BLYP calculations in VASP, one candidate at a time, seek a mean nearest-neighbour distance of 2.61 Å (within 0.03 Å) among 11 crystals that contain silicon. Known mean atomic mass of the candidates:

```
candidate    structure  mean atomic mass (u)
Ti3TaSi2Ge2       Pmmm                  65.7
CoNi3Si4            R3                  43.4
Si2GeO6           C222                  25.0
SiC               Pmma                  20.0
SiGe              P3m1                  50.4
TiSiC2           P-4m2                  25.0
TiNb2Si2        P4/mbm                  58.0
SiO2          fluorite                  20.0
Zr2TiSi2        P4/mbm                  57.3
V3Si             Pm-3n                  45.2
ZrSiC2             R3m                  35.8
```

Earlier results for crystals that contain silicon show that a higher mean atomic mass mostly goes with a larger mean nearest-neighbour distance. This guides the choice among the candidates. SiC comes first and gives 1.78 Å. Too low, hence a higher mean atomic mass. TiNb2Si2, at 58.0 u, gives 2.56 Å. Too low. Next is Ti3TaSi2Ge2, whose mean atomic mass is higher at 65.7 u, giving 2.64 Å. With the result inside the tolerance of the target, this crystal is the one sought. The search took three runs.